We look for a maximum zone-centre phonon frequency without LO shift of 151.75 cm⁻¹, within 5.00 cm⁻¹, among 10 crystals that contain cadmium. The candidates are calculated one after the other with PET-OMat-S, run in UPET.

The table below gives the mean atomic mass of each candidate, which is known in advance.

| candidate | mean atomic mass (u) |
|---|---|
| MgCd2Te2S (Imm2) | 89.4 |
| Cd2AsCl (R-3m) | 83.8 |
| MgCdAg2 (Heusler) | 88.1 |
| Cd3Pd3Sb2 (Pm) | 112.5 |
| CdCu2PbTe4 (I-42m) | 119.6 |
| MgCd2Te2Se (P3m1) | 97.2 |
| Zn2Cd2TeSe3 (Fmm2) | 90.0 |
| CdTe (rock salt) | 120.0 |
| CdAg2Au (P3m1) | 131.3 |
| Li3Cd (Fm-3m) | 33.3 |

Among crystals that contain cadmium, a higher mean atomic mass has mostly gone with a lower maximum zone-centre phonon frequency without LO shift in earlier results. This helps us decide which candidate to try.

We start the search with Zn2Cd2TeSe3 and obtain 187.19 cm⁻¹.

We are above the target, so the next crystal should have a higher mean atomic mass. MgCd2Te2Se fits, with 97.2 u, and gives 240.72 cm⁻¹.

The result for MgCd2Te2Se moved away from the target, against the rule of thumb. So the mean atomic mass is not all that matters. The search goes on. We are above the target, so the next crystal should have a higher mean atomic mass. CdAg2Au fits, with 131.3 u, and gives 152.71 cm⁻¹.

That is close enough to 151.75 cm⁻¹, and the search ends with this crystal.